To find the biaxial strain in the (100) plane at which NiCu2Ru (Cm) has a density of 9.82 g/cm³, within 0.02 g/cm³, a series of PBE calculations was run in the unnamed code. Runs can be performed at -2, -1, 0, +1 and +2 %, and at no settings in between.

A first calculation at 0 % returns 9.69 g/cm³. At this point the result is too low. It is known that stretching a crystal usually lowers its density. This points the search toward -1 %, where the value is 9.82 g/cm³. Since this falls within the tolerance, the search is finished.